We sought the crystal among 12 crystals of space group Cm whose density is 5.52 g/cm³, within 0.20 g/cm³. The density was calculated for one candidate at a time with PBEsol in the unnamed code.

The candidates and their known mean atomic mass are listed below.

| candidate | mean atomic mass (u) |
|---|---|
| Na4Mg4Sb3P | 49 |
| Ni2SbAs | 79 |
| AlGaIn2N4 | 48 |
| Al3In3SbAs4P | 73 |
| Cu2GeTe3 | 97 |
| HfTi | 113 |
| Zn2SnTe2Se | 97 |
| GaCd2AgSe3S | 84 |
| Zn5Se2S3 | 58 |
| ZnCuSi2O6 | 28 |
| Al2GaIn3As3P3 | 65 |
| Al2GaBSb2As2 | 66 |

The search is guided by a trend seen in earlier results for crystals of space group Cm. In these, a higher mean atomic mass is mostly accompanied by a higher density.

The first candidate was Na4Mg4Sb3P, with a density of 2.73 g/cm³.

To raise the result, the next candidate needed a higher mean atomic mass. GaCd2AgSe3S, with 84 u, gave 5.52 g/cm³.

It is therefore the crystal that was looked for. The search required two runs.